Among 14 crystals of space group P3m1 that contain selenium, which one has a shear modulus of 13 GPa, within 1 GPa? Calculations with PBEsol in VASP 6.6.1 check one candidate at a time.

The volume per atom of every candidate is known from earlier calculations. Here they are.

```
candidate,volume per atom (Å³)
Zn6TeSe3S2,22.21
BeCd3Se2S2,23.62
MgZn2TeSe2,25.58
MgSnPbSe3,25.16
Be5CdSe6,18.55
BeCd2Te2Se,28.26
Be3HgSe2S2,18.03
Be3CdSeS3,17.21
Zn2Cd2TeSe3,26.67
Cd2HgSe3,28.51
ZnHgSe2,25.58
Zn3CdSe4,23.83
Cd3HgSe2S2,26.67
CdHgTeSe,31.46
```

The rule for crystals of space group P3m1 that contain selenium is simple. A larger volume per atom mostly comes with a lower shear modulus. So volume per atom guides the search.

Start with Zn6TeSe3S2. The result is 29 GPa. The result is above the target. We pick a crystal with a larger volume per atom. This is Cd2HgSe3, at 28.51 Å³. It gives 15 GPa. The value is too high. A larger volume per atom should help, so we try CdHgTeSe (31.46 Å³). It gives 13 GPa. This crystal matches the target. The search ends.